The share of As replaced by Sb at which the lattice parameter a of MgGeAs2 (I-42d) reaches 6.42 Å, within 0.02 Å, was determined from PET-OMat-S+D3(BJ) calculations performed with UPET. The search is limited to the values 0, 25, 50, 75 and 100 %, at which calculations can be performed.

At 25 %, a value of 6.06 Å was obtained.

As the result fell short of the target and one run does not indicate the direction, a second calculation was performed at 50 %, yielding 6.17 Å.

The result moved toward the target without reaching it. A run at 75 %, further in the same direction, gave 6.29 Å.

The last step went in the right direction but not far enough, so 100 % was tried next. It gave 6.42 Å.

The deviation from the target of 6.42 Å is smaller than the tolerance, and the search was stopped at this point.